We searched 14 crystals that contain aluminium for one with a volume per atom of 13.9 Å³, within 0.3 Å³, computing the volume per atom of each candidate in turn with PBE in Quantum ESPRESSO. We already had the mean atomic mass of each candidate, listed here.

```
candidate,structure,mean atomic mass (u)
AlB3N4,P3m1,14
Mn3Zn2Al,P4/mmm,54
Sc2Al2InN5,C2/m,33
YAlO3,Cc,33
TiTaAl6,C2/m,49
LaScAl2O6,Imm2,33
AlW3,P2/m,145
AlIn2BSb2As2,Cmm2,83
Al2Co2Cu,I4/mmm,47
AlGaO3,R-3c,29
TiAl,P4/mmm,37
Al3Ir,P6_3/mmc,68
AlGa5In2N8,P3m1,45
LuAlO3,P6_3/mmc,50
```

In earlier results for crystals that contain aluminium, the volume per atom was mostly larger where the mean atomic mass was higher. The search uses this as a guide.

Starting with AlGaO3, we obtain 9.5 Å³.

This is too low, so we turned to a crystal with a higher mean atomic mass: Al3Ir, whose mean atomic mass is 68 u, gives 15.6 Å³.

A straight line through the last two results puts the target at a mean atomic mass of about 57 u. Of the remaining candidates, Mn3Zn2Al (54 u) comes nearest, and it gives 13.4 Å³.

Taken together, the results so far and the rule guiding the search place the wanted crystal at a mean atomic mass between 54 u and 68 u, but none of the remaining untried candidates falls in that range. The closest result was that of Mn3Zn2Al, at 13.4 Å³, so the search ends here after three runs without a match.